Finding the biaxial strain in its plane that gives HfIN (single layer) a chosen electron affinity

The question is at which biaxial strain in its plane the electron affinity of HfIN (single layer) reaches 4.128 eV, within 0.010 eV. Calculations with PBEsol in GPAW answer it. The calculations cover only the settings -2, -1, 0, +1 and +2 %.

The first setting is 0 %. It gives 4.069 eV.

This is below the target. A second run, at -2 %, is needed to find the direction. It gives 3.912 eV.

By a linear estimate from the last two runs, the target lies at about +0.8 %. The next run is at +1 %, the closest setting. It gives 4.130 eV.

With this, the target is reached. Three runs were needed in total.